# Selection by ionisation energy from films with (100) faces

I ask which of 10 films with (100) faces has an ionisation energy of 2.5 eV, within 0.1 eV, and calculate the ionisation energy for one candidate at a time with PBE in GPAW.

From earlier calculations, the candidates have the mean nearest-neighbour distances shown here.

| candidate | crystal structure | film | mean nearest-neighbour distance (Å) |
|---|---|---|---|
| MgHg2Te2Se(100) | I-4m2 | 9.2 Å | 2.730 |
| KClO3(100) | Pnma | 13.8 Å | 1.787 |
| AlGa2Sb2As(100) | Imm2 | 6.4 Å | 2.590 |
| Ga2InAs3(100) | I-4m2 | 10.4 Å | 2.522 |
| Si2GeN4(100) | P2_1/m | 13.5 Å | 1.748 |
| Al2Ga2InSb5(100) | Imm2 | 8.9 Å | 2.695 |
| HfO2(100) | P4_2/nmc | 7.2 Å | 2.029 |
| Sn3TeSe2(100) | Immm | 4.4 Å | 2.818 |
| GaInAs2(100) | C2 | 14.8 Å | 2.534 |
| SrCa2MgPb2(100) | Pmn2_1 | 5.1 Å | 3.032 |

For films with (100) faces, earlier results show that a lower ionisation energy mostly comes with a larger mean nearest-neighbour distance. This guides my choice among the candidates.

1. I start with GaInAs2(100) and obtain 4.9 eV.
2. Since the result lies above the target, I choose a candidate with a larger mean nearest-neighbour distance. It is SrCa2MgPb2(100) (3.032 Å), and the result is 2.5 eV.

This is the crystal I was looking for.